We searched among 8 crystals of space group P6/mmm for one with an entropy at 298 K of 22.91 J/(K·mol of atoms), within 1.00 J/(K·mol of atoms), calculating the entropy at 298 K with PBEsol in VASP for one candidate at a time. For each candidate, the volume per atom obtained in earlier calculations is given in the table below.

```
candidate  volume per atom (Å³)
VB2                         7.7
MgB2                        9.5
LaCu2                      19.8
LaCu5                      15.2
LuCo3B2                    10.3
AlB2                        8.5
LuYCo6B4                   10.4
NaHg2                      23.4
```

Since earlier results for crystals of space group P6/mmm show that a higher entropy at 298 K is mostly found where the volume per atom is larger, the search was directed accordingly. For the first candidate, VB2, we obtain an entropy at 298 K of 10.26 J/(K·mol of atoms). As the value lies below the target, the search continued with LuYCo6B4, which has a larger volume per atom of 10.4 Å³ and gives 22.48 J/(K·mol of atoms). This crystal is therefore the one sought, and the search ended after two runs.